This section describes a search for the biaxial strain in the (0001) plane that brings the maximum zone-centre phonon frequency without LO shift of Al3AsP2 (P3m1) to 445.6 cm⁻¹, with a tolerance of 1.0 cm⁻¹. All runs use PBEsol in VASP. No setting other than -3.6, -2.4, -1.2 and 0 % can be used in a run.

The search is started at 0 %, where 433.7 cm⁻¹ is found.

Because the first run was placed at the end of the available range and its value was too low, the search is restricted to the settings on one side. The next run uses −2.4 %, and 445.9 cm⁻¹ is obtained. The search therefore ends, the target of 445.6 cm⁻¹ having been reached within the tolerance after two runs.